Among 11 crystals of four elements, one with an effective hole mass of 0.70 mₑ, within 0.05 mₑ, is sought. Calculations with PBE in VASP are run one candidate at a time. Earlier calculations report the band gap for all candidates. The values are collected in the following table.

```
candidate   structure  band gap (eV)
ZnCdC2O6          R-3            3.1
Cs2AgAsCl6      Fm-3m            1.3
YAlIn2N4           Pm            0.7
Na2CdAu4S4       Ibam            1.5
Ba4SnPbO8        P2/m            1.4
CaZnCd2O4          Cm            0.7
Bi4PBrO4         C2/m            0.4
TiGeSn2O8        Cmm2            1.7
Al3In2B3N8         Pm            0.8
SrSn2PbO6       I-42m            1.4
Ti2Pt2SeS7         Cm            0.4
```

For crystals of four elements, earlier results link the band gap and the effective hole mass. A larger band gap mostly means a larger effective hole mass. The choice of candidates follows this rule. For Na2CdAu4S4, the first candidate, the calculated effective hole mass is 1.07 mₑ. Too high. A crystal with a smaller band gap is next. Al3In2B3N8 has 0.8 eV and gives 0.72 mₑ. This crystal meets the target. The search took two runs.